### Searching films with (11-20) faces that contain oxygen for a target electron affinity

Which of 12 films with (11-20) faces that contain oxygen has an electron affinity of 4.924 eV, within 0.200 eV? You calculate the electron affinity for one candidate at a time with r2SCAN in VASP. We start from known values. The next table gives the band gap of each candidate from earlier work.

```json
[
  {"candidate": "LiSbO3(11-20)", "crystal structure": "R-3", "film": "10.4 Å", "band gap (eV)": 2.79},
  {"candidate": "GaAgO2(11-20)", "crystal structure": "R-3m", "film": "7.5 Å", "band gap (eV)": 1.08},
  {"candidate": "La2ZnNiO6(11-20)", "crystal structure": "R-3", "film": "5.5 Å", "band gap (eV)": 0.55},
  {"candidate": "YAlO3(11-20)", "crystal structure": "R-3c", "film": "7.9 Å", "band gap (eV)": 4.63},
  {"candidate": "GaInO3(11-20)", "crystal structure": "R3c", "film": "5.3 Å", "band gap (eV)": 1.82},
  {"candidate": "CdSnO3(11-20)", "crystal structure": "R-3", "film": "11.0 Å", "band gap (eV)": 1.59},
  {"candidate": "ScInCu2O4(11-20)", "crystal structure": "P-3m1", "film": "6.5 Å", "band gap (eV)": 0.85},
  {"candidate": "LaLuO3(11-20)", "crystal structure": "P3m1", "film": "7.5 Å", "band gap (eV)": 3.25},
  {"candidate": "MgZnO2(11-20)", "crystal structure": "P-6m2", "film": "3.5 Å", "band gap (eV)": 1.95},
  {"candidate": "RbSrCO3F(11-20)", "crystal structure": "P-6m2", "film": "5.3 Å", "band gap (eV)": 4.23},
  {"candidate": "LaY3O6(11-20)", "crystal structure": "P3m1", "film": "7.4 Å", "band gap (eV)": 3.28},
  {"candidate": "PbSbAsO6(11-20)", "crystal structure": "P312", "film": "7.8 Å", "band gap (eV)": 3.08}
]
```

Earlier results for films with (11-20) faces that contain oxygen show that a larger band gap mostly goes with a smaller electron affinity. We use this to choose the next candidate. First you compute YAlO3(11-20) and get 2.090 eV. The result lies below the target. You move to a smaller band gap and pick LiSbO3(11-20) (2.79 eV), which yields 4.821 eV. That matches the target of 4.924 eV, and the search ends after two runs.